Which of 11 crystals that contain ruthenium has a density of states near the Fermi level of 0.59 states/eV per atom, within 0.03 states/eV per atom, is determined with LDA (VWN) in FLEUR MaX-R8.1, the density of states near the Fermi level being calculated for one candidate at a time. All calculations were performed on structures relaxed with PBE. Values of the mean atomic mass are known for all candidates and are summarised below.

| candidate | mean atomic mass (u) |
|---|---|
| NbAlRu2 (Heusler) | 80.5 |
| LuRu5 (P6/mmm) | 113.4 |
| PdRu4 (P-3m1) | 102.1 |
| IrRu4 (P-3m1) | 119.3 |
| FeRuBi2O6 (C2/m) | 67.1 |
| CoRuSiGe (P4mm) | 65.2 |
| ZrRuPb2O6 (C2/m) | 70.3 |
| NiCuIrRu (Pmm2) | 103.9 |
| TaRuO4 (Cmmm) | 57.7 |
| Sr2TiRuO6 (I4/m) | 42.0 |
| ZrRuN2 (P-3m1) | 55.1 |

It is known from earlier results for crystals that contain ruthenium that the density of states near the Fermi level is mostly higher when the mean atomic mass is higher. The search is directed accordingly.

LuRu5 is calculated first and yields 1.92 states/eV per atom. Too high a value is obtained, so the search moves to a lower mean atomic mass. For Sr2TiRuO6, with 42.0 u, the result is 0.57 states/eV per atom. The target value of 0.59 states/eV per atom is reached with this crystal, after two runs in total.